How the biaxial strain in the (001) plane was adjusted to set the mean nearest-neighbour distance of ZrHf3Se2S6 (Pm)

We searched for the biaxial strain in the (001) plane at which ZrHf3Se2S6 (Pm) had a mean nearest-neighbour distance of 2.587 Å, allowing a deviation of 0.002 Å. All runs used PET-MAD-S 1.6+D3(BJ) in UPET. We could only run calculations at 0, +1.5, +3 and +4.5 %, so we limited the search to these settings.

Our first run was at 0 %. It gave 2.563 Å.

At this point the value was too low. We knew that stretching a crystal usually moves its atoms apart, so we chose +3 % as the next setting, on the side that this pointed to. It gave 2.586 Å.

This was within the tolerance, so the search stopped here.